Finding the thickness of a film with (110) faces at which HgSe (zinc blende) reaches a target band gap

At what thickness of a film with (110) faces does HgSe (zinc blende) reach a band gap of 1.11 eV, within 0.04 eV? Calculations with PBE in Quantum ESPRESSO can answer that, as follows. Of all the settings one might want, only 4.4, 6.6, 8.9 and 11.1 Å can actually be computed.

The first run, at 11.1 Å, gives 0.29 eV. At an end of the range, the first value was too low. There is nothing further out to try, so the search steps inward to 6.6 Å, where the value is 0.64 eV. The change was in the right direction, only too small. Continuing to 4.4 Å gives 1.09 eV. That falls within the tolerance around the target, which ends the search.

Here are all the runs described above, in the order they were made:

```
thickness (Å),band gap (eV)
11.1,0.29
6.6,0.64
4.4,1.09
```